Tuning the density of Ge2CSO (Cc) by share of Ge replaced by Si

The aim is to find the share of Ge replaced by Si at which Ge2CSO (Cc) has a density of 3.5 g/cm³ to within 0.1 g/cm³. Each run is a PBE calculation in GPAW. No settings other than 0, 25, 50, 75 and 100 % can be run.

The first run, at 75 %, gives 2.7 g/cm³.

With the value too low and only one point so far, the next calculation is placed at 100 %, which yields 2.4 g/cm³.

The last two runs, joined by a straight line, point to about 8 %. At 0 %, the nearest setting available, the result is 3.7 g/cm³.

A straight line through the two latest results crosses the target at roughly 15 %. With 25 % as the nearest available setting, the run gives 3.4 g/cm³.

This is within the tolerance, so the search ends after four runs.